**Search over biaxial strain in the (010) plane for the target strain normal to the plane of SrNb2C2 (P2/m)**

The goal is the biaxial strain in the (010) plane that brings the strain normal to the plane of SrNb2C2 (P2/m) to 0.7 %, with a tolerance of 0.1 %. The runs use SevenNet-l3i5 in SevenNet 0.13.0. We can run calculations only at -2, -1, +1 and +2 %.

At +1 %, the first calculation yields -0.7 %.

Because a crystal that is stretched in a plane usually gets thinner across it, a result that is too low points to -1 % as the next setting. That run gives 0.7 %. That is within the tolerance, which ends the search after two runs.